At which biaxial strain in the (0001) plane does the minimum direct gap of AlInO3 (P6_3/mmc) reach 3.339 eV, within 0.010 eV? Calculations with r2SCAN in VASP answer this. Only the settings -1.5, -0.75, 0, +0.75 and +1.5 % are available for a run, and the search stays within them.

The search begins at +1.5 %, which gives 3.201 eV.

The search starts at the end of the available range, but the value there is too low. As a result, every remaining candidate lies on one side, and +0.75 % comes next. It yields 3.269 eV.

Drawing a straight line through the last two results, we expect the target at about -0.02 %. The closest setting we can use is 0 %, which yields 3.339 eV.

This meets the target of 3.339 eV within the tolerance, after three runs in total.